Searching crystals that contain vanadium for a target formation energy

Which of 12 crystals that contain vanadium reaches a formation energy of -1.82 eV/atom, within 0.08 eV/atom? We answer this with RPBE in SIESTA 5.4.2, calculating one candidate at a time.

Each candidate already has a mean nearest-neighbour distance from earlier calculations. The table collects these values.

```
candidate,structure,mean nearest-neighbour distance (Å)
Ti3VSi8,Pmm2,2.5089
Ti2Ta2VN5,I4mm,2.1168
VZn4AlO8,P2/m,1.9235
ZrVSiGe,Pm,2.5768
VNi3Si8,Cmmm,2.3825
VW2N3,P-6m2,2.1615
HfTiVN3,P3m1,2.1558
TaVO5,Pmn2_1,1.7888
VC,rock salt,2.0929
HfVO4,P-4m2,1.9870
ZrV3Si4,Pm,2.4850
Nb2VN3,P-6m2,2.1833
```

For crystals that contain vanadium, earlier results link a larger mean nearest-neighbour distance to a higher formation energy in most cases, and the choice of the next candidate follows this trend.

The first candidate is VC, with a formation energy of -0.50 eV/atom. To bring the value down, the next candidate is TaVO5, with a smaller mean nearest-neighbour distance of 1.7888 Å. It gives -2.54 eV/atom. The last two results, joined by a straight line, point to a mean nearest-neighbour distance of about 1.8961 Å. Of the candidates left, VZn4AlO8 lies closest with 1.9235 Å. It gives -1.77 eV/atom. This crystal reaches the target of -1.82 eV/atom within the tolerance, and the search stops.